# Picking a crystal from crystals that contain tungsten by its minimum direct gap

This page records a search among 13 crystals that contain tungsten for a minimum direct gap of 4.560 eV (tolerance 0.100 eV). Calculations were done one by one with optB88-vdW in SIESTA 5.4.2. I had the mean atomic mass for every candidate beforehand. Here it is:

```
candidate  structure  mean atomic mass (u)
WO2         P6_3/mmc                 71.95
Li2WO4        spinel                 37.39
WS2              R3m                 82.65
CrWO6           Amm2                 41.48
WMoTe4            Cc                131.70
WMoO4          P-6m2                 57.30
WTe2        P6_3/mmc                146.35
WMoTe4         P-6m2                131.70
WMoS4            R3m                 68.01
SrWO4         I4_1/a                 55.91
WMoTe2S2        P3m1                 99.85
WMoS4             Cc                 68.01
ZrWO5           I4mm                 50.72
```

The choice follows a trend seen earlier among crystals that contain tungsten, where a higher mean atomic mass mostly goes with a smaller minimum direct gap.

For WMoTe2S2, the first one I calculated, the minimum direct gap is 1.169 eV. Since the result is below the target, I picked Li2WO4, with a lower mean atomic mass of 37.39 u. Its result is 4.508 eV. That is close enough to 4.560 eV, so the search ends with this crystal.